Which of 9 films with (100) faces has an ionisation energy of 5.67 eV, within 0.10 eV? The ionisation energy is calculated for one candidate at a time with LDA in Quantum ESPRESSO 7.5. The mean nearest-neighbour distance of each candidate is known from earlier calculations and is listed in the following table.

| candidate | crystal structure | film | mean nearest-neighbour distance (Å) |
|---|---|---|---|
| P3N5(100) | Imm2 | 5.2 Å | 1.57 |
| BaZrGe2(100) | Pmn2_1 | 3.9 Å | 2.71 |
| Sc3AlIn2N6(100) | C2/m | 14.1 Å | 2.11 |
| Ga2O3(100) | C2/m | 11.8 Å | 1.85 |
| GaIn2As3(100) | I-4m2 | 6.2 Å | 2.53 |
| MgZn2O3(100) | C2/m | 8.9 Å | 2.01 |
| SiO2(100) | P4_12_12 | 4.9 Å | 1.62 |
| PbClF(100) | P4/nmm | 4.0 Å | 2.45 |
| HfTiO4(100) | P-42_1m | 7.0 Å | 1.89 |

For films with (100) faces, earlier results indicate that the ionisation energy is mostly lower when the mean nearest-neighbour distance is larger. The search makes use of this. Starting with SiO2(100), we obtain an ionisation energy of 8.85 eV. The result lies above the target. Moving to a larger mean nearest-neighbour distance, we calculate PbClF(100) (mean nearest-neighbour distance 2.45 Å) and find 7.12 eV. This is too high, so a crystal with a larger mean nearest-neighbour distance comes next: BaZrGe2(100), whose mean nearest-neighbour distance is 2.71 Å. It gives 2.98 eV. A straight line through the last two results puts the target at a mean nearest-neighbour distance of about 2.54 Å. Of the crystals left, GaIn2As3(100) comes nearest, with 2.53 Å, and gives 5.03 eV. The search ends here without a match for the target of 5.67 eV. The results obtained so far, read alongside the guiding rule, indicate that the wanted crystal should have a mean nearest-neighbour distance between 2.45 Å and 2.53 Å. No candidate that remains untried has a mean nearest-neighbour distance in this interval. Of the crystals computed, GaIn2As3(100) came closest, with a value of 5.03 eV.